Which of these 13 crystals that contain platinum has a mean nearest-neighbour distance of 2.51 Å, within 0.01 Å? I calculated the mean nearest-neighbour distance one candidate at a time with PBE in VASP 6.6.1. Here is the known mean atomic mass for every candidate:

| candidate | structure | mean atomic mass (u) |
|---|---|---|
| Fe4CoNi2Pt | P4mm | 74.3 |
| Y2Pt2BiSb | R3m | 149.8 |
| Al2Ni5Pt | R-3m | 67.8 |
| Mn2ZnPt | P4/mmm | 92.6 |
| PtSb2 | Pa-3 | 146.2 |
| Mn2CoNi12Pt | I4/mmm | 66.8 |
| Pt6SbAs | I4mm | 170.9 |
| Fe2Co3Pt3 | Pmmm | 109.2 |
| GaPt6Sb | P4/mmm | 170.2 |
| CoPt3Ge4 | Pm | 116.8 |
| Fe2Ni5Pt3 | P4/mmm | 99.0 |
| ZrPtGe2 | Pmn2_1 | 107.9 |
| MnFeCo5Pt | Pmmm | 75.1 |

Guide for the choice: in earlier results for crystals that contain platinum, those with a higher mean atomic mass mostly also have a larger mean nearest-neighbour distance.

Candidate 1 is Mn2ZnPt, with a mean nearest-neighbour distance of 2.66 Å.

Too high. Going to a lower mean atomic mass, I picked Mn2CoNi12Pt (66.8 u), which gives 2.51 Å.

This crystal fits the target of 2.51 Å. The search ends here.